Using MACE 0.3.16 with MACE-MPA-0, we screen 12 crystals of space group Amm2 one by one for a longitudinal speed of sound of 6.78 km/s within 0.10 km/s. From earlier calculations, the candidates have the following mean nearest-neighbour distances:

<table>
<tr><th>candidate</th><th>mean nearest-neighbour distance (Å)</th></tr>
<tr><td>Ge3SnPb3C</td><td>2.521</td></tr>
<tr><td>Ga12CoIr3</td><td>2.422</td></tr>
<tr><td>Ca8Bi3PO2</td><td>2.671</td></tr>
<tr><td>KHf2BiO6</td><td>2.147</td></tr>
<tr><td>Cu4Hg2GeSnTe8</td><td>2.657</td></tr>
<tr><td>Ta2Co5Ir</td><td>2.524</td></tr>
<tr><td>Al7Co4CuRh2</td><td>2.484</td></tr>
<tr><td>ZrHf3Al12</td><td>2.814</td></tr>
<tr><td>GePN3</td><td>1.701</td></tr>
<tr><td>ZnCdSn4O10</td><td>2.051</td></tr>
<tr><td>Sc2TiFeO6</td><td>1.898</td></tr>
<tr><td>Al3GaSb2As2</td><td>2.546</td></tr>
</table>

Among crystals of space group Amm2, a larger mean nearest-neighbour distance has mostly gone with a lower longitudinal speed of sound in earlier results, and this guides the search. First, KHf2BiO6 is calculated: 5.34 km/s. The value is too low. Sc2TiFeO6, with a smaller mean nearest-neighbour distance (1.898 Å), gives 6.75 km/s. With this result, the crystal matching 6.78 km/s is found.